# Reaching a target band gap in Bi2S3 (single layer) by adjusting the strain along a shortest lattice vector under uniaxial stress

At what strain along a shortest lattice vector under uniaxial stress does the band gap of Bi2S3 (single layer) come to 1.53 eV, within 0.02 eV? Calculations with HSE06@PBE in GPAW answer this. The structures used here come from an earlier relaxation with PBE. The available settings are limited to 0, +1.5, +3 and +6 %.

Starting at 0 %, the result is 1.70 eV.

The first run already used a setting at one end of the range, and its result came out too high. That leaves only the settings on one side, so the next run uses +3 %, which gives 1.53 eV.

This is close enough to the target, and no further runs are needed.